### A search through carbon vacancies in crystals that contain nitrogen for a wanted value of defect formation energy

Which of 14 carbon vacancies in crystals that contain nitrogen has a defect formation energy of 1.55 eV, within 0.06 eV? The defect formation energy is calculated with PET-MAD-S 1.6 in UPET, one candidate at a time. Earlier calculations give the maximum shift of a host atom of each candidate, listed in the table below.

<table>
<tr><th>candidate</th><th>crystal structure</th><th>defect</th><th>max. shift of a host atom (Å)</th></tr>
<tr><td>TiTaCN</td><td>R3m</td><td>C vacancy, cell of 27 atoms</td><td>0.108</td></tr>
<tr><td>Zr2Hf2C3N</td><td>R3m</td><td>C vacancy (next to 3 Hf and 3 Zr), cell of 31 atoms</td><td>0.080</td></tr>
<tr><td>Hf4CN2</td><td>I4/mmm</td><td>C vacancy, cell of 34 atoms</td><td>0.043</td></tr>
<tr><td>Ti4C3N</td><td>R-3m</td><td>C vacancy (site 1 of 2), cell of 31 atoms</td><td>0.088</td></tr>
<tr><td>ZrHf7C4N4</td><td>Fmm2</td><td>C vacancy (site 1 of 2), cell of 31 atoms</td><td>0.073</td></tr>
<tr><td>Zr3CN2</td><td>P-3m1</td><td>C vacancy, cell of 23 atoms</td><td>0.067</td></tr>
<tr><td>Hf2Ti3C2N3</td><td>R3m</td><td>C vacancy (next to 3 Hf and 3 Ti), cell of 39 atoms</td><td>0.104</td></tr>
<tr><td>Ta3CN2</td><td>P-6m2</td><td>C vacancy, cell of 23 atoms</td><td>0.037</td></tr>
<tr><td>TaMoCN</td><td>P-6m2</td><td>C vacancy, cell of 31 atoms</td><td>0.133</td></tr>
<tr><td>Zr4CN</td><td>Cmmm</td><td>C vacancy, cell of 23 atoms</td><td>0.050</td></tr>
<tr><td>TiNb3C2N2</td><td>P-6m2</td><td>C vacancy, cell of 31 atoms</td><td>0.077</td></tr>
<tr><td>Hf2Ti4C3N3</td><td>C2</td><td>C vacancy (site 2 of 3), cell of 35 atoms</td><td>0.121</td></tr>
<tr><td>Nb3CN2</td><td>Amm2</td><td>C vacancy, cell of 29 atoms</td><td>0.040</td></tr>
<tr><td>Nb2CN</td><td>P-3m1</td><td>C vacancy, +2% biaxial strain in the (0001) plane, cell of 35 atoms</td><td>0.063</td></tr>
</table>

Since earlier results for carbon vacancies in crystals that contain nitrogen show the defect formation energy mostly falling as the maximum shift of a host atom rises, we choose candidates with this in mind.

1. For the first candidate, the C vacancy in Hf2Ti3C2N3, we obtain a defect formation energy of 1.64 eV.
2. This is too high, so we turn to a crystal with a larger maximum shift of a host atom: the C vacancy in Hf2Ti4C3N3, with 0.121 Å. It gives 1.54 eV.

This crystal meets the requirement, and we stop here after two runs.